**The volume per atom of WO2 (P4_2/mnm) as a function of biaxial strain in the (001) plane**

Calculations with PET-OMAD-S, run in UPET, were set up to find the biaxial strain in the (001) plane at which the volume per atom of WO2 (P4_2/mnm) reached 10.81 Å³, give or take 0.03 Å³. Only a fixed set of settings was available for the simulations: -1.2, 0, +1.2 and +2.4 %.

A first calculation at 0 % yielded 10.98 Å³. With the current value too high, the search drew on a basic fact: stretching a crystal usually gives it more volume. Following it, the next run was made at -1.2 % and gave 10.82 Å³. The value was within the tolerance of the target, which ended the search after two runs.